The task is to find the biaxial strain in its plane at which the film height of GaInS2 (single layer) reaches 4.866 Å, within 0.008 Å, using PBE calculations in GPAW. Runs are possible at -2, -1, 0, +1 and +2 % only, so the answer has to be one of these settings.

Starting at 0 %, the calculation gives 4.947 Å. Since the value is above the target and a single run gives no direction, a second run follows at +1 %, giving 4.908 Å. A straight line through the last two runs reaches the target at about +2.1 %. The nearest available setting is +2 %, which gives 4.870 Å. This is within the tolerance, and the search ends after three runs.

In the table below, the runs described so far are listed in the order in which they were carried out.

| strain (%) | height (Å) |
|---|---|
| 0 | 4.947 |
| 1 | 4.908 |
| 2 | 4.870 |